Among 9 crystals that contain zirconium, we look for one whose density is 8.4 g/cm³, to within 0.2 g/cm³. Each candidate is calculated separately with revTPSS, using VASP. For every candidate the mean atomic mass is known in advance, as listed below.

```
candidate           mean atomic mass (u)
SrZrAl2O6 (P4/mmm)                 32.88
PbZrO3 (P4mm)                      69.28
Mg4ZrSi2SnN8 (P1)                  29.71
ZrC (P6_3/mmc)                     51.62
ZrTiN2 (P4/mmm)                    41.78
ZrHfO4 (R-3m)                      55.62
ZrTi3O8 (Immm)                     30.23
ZrBeSi (P6_3/mmc)                  42.77
ZrHfO4 (P-4m2)                     55.62
```

The choice is guided by what earlier results show for crystals that contain zirconium. Within this group, a higher mean atomic mass mostly comes with a higher density. Our starting candidate is ZrTiN2. Its density turns out to be 6.4 g/cm³. That lies below the target, so we look for a higher mean atomic mass. The choice is ZrHfO4 (R-3m), whose mean atomic mass is 55.62 u, and the result is 8.5 g/cm³. This is close enough to the target, so we have found the crystal in question.